Matching a required maximum atomic spin moment within crystals that contain manganese

I am looking for a crystal among 12 crystals that contain manganese whose maximum atomic spin moment is 4.307 μB, give or take 0.100 μB. Each candidate is calculated separately with PBEsol in Quantum ESPRESSO 7.5. The candidates and their volumes per atom, taken from earlier calculations, are listed below.

| candidate | structure | volume per atom (Å³) |
|---|---|---|
| MnPtSb | I-4m2 | 19.5 |
| K2Na4MnCl8 | I4/mmm | 26.2 |
| V2MnFe | P4/mmm | 11.4 |
| Mn3NiN | P4/mmm | 10.2 |
| MnCo | WC type | 10.0 |
| MnCoSe | half-Heusler | 14.1 |
| MnHg | CsCl type | 16.9 |
| MnInNi2 | Heusler | 13.2 |
| MnNiTe2 | R-3m | 20.0 |
| Mn2AlB2 | Cmmm | 8.8 |
| Mn3Co3Ni2N2 | P-4m2 | 10.0 |
| MnMo3P4 | P-6m2 | 13.5 |

For crystals that contain manganese, earlier results link a larger volume per atom to a larger maximum atomic spin moment in most cases. That guided which candidate I took.

I began with Mn3NiN. Its maximum atomic spin moment comes out as 2.731 μB. Below the target, so next comes MnHg, whose volume per atom is larger at 16.9 Å³. It gives 3.721 μB. A linear estimate from the last two results points to a volume per atom near 20.9 Å³. The closest remaining crystal is MnNiTe2, at 20.0 Å³, which gives 3.777 μB. The value lies below the target, which points to a larger volume per atom. The next candidate is K2Na4MnCl8, with 26.2 Å³, and it yields 4.339 μB. This crystal meets the criterion, so I stopped after four runs.